Aim: find which of 13 crystals that contain indium has a formation energy of −0.7155 eV/atom, within 0.0400 eV/atom. The formation energy is calculated with r2SCAN in VASP, one candidate at a time.

Table: mean nearest-neighbour distance for each candidate, from earlier calculations.

```
candidate      structure  mean nearest-neighbour distance (Å)
ZnIn2Se4          spinel                                 2.57
In3Ag12Au           Pmmm                                 2.92
AlIn3N4               Cm                                 2.02
In4SbP3            P-43m                                 2.61
InCuPd             P-6m2                                 2.61
Y2Sc2AlInAs6        P2/m                                 2.78
InCdSbSe             R3m                                 2.71
Ga2In2Sb3P          Amm2                                 2.59
AlIn3O6              R-3                                 2.03
Al2GaIn5Sb2P6         Pm                                 2.50
Y2GaIn3N6             Cm                                 2.11
Al2GaIn3N6          P3m1                                 1.99
GaInTe3         P6_3/mmc                                 2.83
```

The choice uses a trend seen before in crystals that contain indium. Crystals of this kind with a larger mean nearest-neighbour distance mostly have a higher formation energy.

First candidate: GaInTe3. Its formation energy comes out at −0.1767 eV/atom.

The result is too high. Next is a crystal with a smaller mean nearest-neighbour distance: Al2GaIn5Sb2P6, with 2.50 Å. It gives −0.3345 eV/atom.

Above the target. Next candidate: Y2GaIn3N6, with a smaller mean nearest-neighbour distance of 2.11 Å. Result: −0.6932 eV/atom.

It meets the target of −0.7155 eV/atom within the tolerance. The search stops after three runs.